To find which of 8 films that contain oxygen reaches an electron affinity of 6.4 eV (within 0.1 eV), I ran PBEsol in Quantum ESPRESSO on one candidate after another. The table below lists the band gap of every candidate, as known from earlier calculations.

| candidate | crystal structure | film | band gap (eV) |
|---|---|---|---|
| ScInO3(0001) | R-3 | 14.4 Å | 2.947 |
| InHO2(100) | Pmn2_1 | 6.6 Å | 1.792 |
| LaClO(100) | P4/nmm | 6.1 Å | 3.893 |
| MgO2(11-20) | R-3m | 7.9 Å | 2.232 |
| KIO3(010) | P2_1/m | 12.7 Å | 3.478 |
| Li2TaNbO6(010) | Amm2 | 9.8 Å | 3.099 |
| MgZn3O4(100) | Imm2 | 3.5 Å | 1.665 |
| SnO2(001) | Pbcn | 5.3 Å | 1.003 |

Among films that contain oxygen, a larger band gap has mostly gone with a smaller electron affinity in earlier results. I relied on that when picking candidates.

I began with InHO2(100). Its electron affinity comes out at 5.0 eV. To bring the value up, SnO2(001) is chosen for its smaller band gap (1.003 eV). Result: 6.4 eV. This crystal is the one I was searching for.